We have 11 crystals of space group I4/mmm and want the one whose density of states near the Fermi level is 0.540 states/eV per atom, give or take 0.020 states/eV per atom. Using optB88-vdW in CP2K 2026.2, we compute the density of states near the Fermi level candidate by candidate.

The table below gives the mean atomic mass of each candidate, which is known beforehand.

\begin{tabular}{lr}
\hline
candidate & mean atomic mass (u) \\
\hline
Pd3Sn & 109.49 \\
LuNi2Si2 & 69.71 \\
Nb2Mo3 & 94.73 \\
SrZn2Ge2 & 72.73 \\
AlTc2 & 73.66 \\
Nb2W3 & 147.47 \\
BaAl4 & 49.05 \\
Hf2Pd & 154.47 \\
TaAu2 & 191.63 \\
YC2 & 37.64 \\
Hf2WC3 & 96.14 \\
\hline
\end{tabular}

We can use a trend from earlier results. For crystals of space group I4/mmm, the density of states near the Fermi level is mostly higher where the mean atomic mass is higher. The first candidate, TaAu2, comes out at 0.728 states/eV per atom. Too high, so we move to a lower mean atomic mass and try Nb2W3 (147.47 u), which gives 0.536 states/eV per atom. This crystal meets the target, and we stop after two runs.